Question: which of 11 crystals that contain lead has a bulk modulus of 44.7 GPa, within 4.0 GPa? Bulk modulus was calculated one candidate at a time with PBEsol in the unnamed code.

The table lists the mean nearest-neighbour distance for each candidate, from previous calculations.

| candidate | structure | mean nearest-neighbour distance (Å) |
|---|---|---|
| BaHf2PbO6 | P4/mmm | 2.2365 |
| SnPb3Te4 | C2/m | 3.1777 |
| PtPb | NiAs type | 2.7844 |
| Pb4Bi2O | I4/mmm | 2.7431 |
| Pb7Te2S5 | C2/m | 2.9664 |
| GePbC2 | P3m1 | 2.0664 |
| SrPb3O4 | Pm-3m | 2.5821 |
| FeCo2Pb | Heusler | 2.6033 |
| SiGePb | C2/m | 2.4968 |
| Ba2TiPbO6 | Amm2 | 2.1178 |
| CdPb3Te2Se2 | R3m | 3.0238 |

Among crystals that contain lead, a larger mean nearest-neighbour distance has mostly gone with a lower bulk modulus in earlier results, so the search uses that. GePbC2 first: 130.3 GPa. Above target, so the next candidate has a larger mean nearest-neighbour distance: Pb4Bi2O at 2.7431 Å. It gives 51.8 GPa. Fitting a line through the last two results gives a mean nearest-neighbour distance of roughly 2.8043 Å. Of the remaining crystals, PtPb comes closest with 2.7844 Å, and gives 113.6 GPa. The rule of thumb fails for PtPb: its result is further from the target, so mean nearest-neighbour distance is not all that counts. Since the value is too high, a larger mean nearest-neighbour distance is needed. CdPb3Te2Se2, with 3.0238 Å, gives 52.1 GPa. That is above target. Next is SnPb3Te4, with a larger mean nearest-neighbour distance of 3.1777 Å. Result: 45.2 GPa. That is close enough to 44.7 GPa to be within the tolerance, so this crystal is the one sought.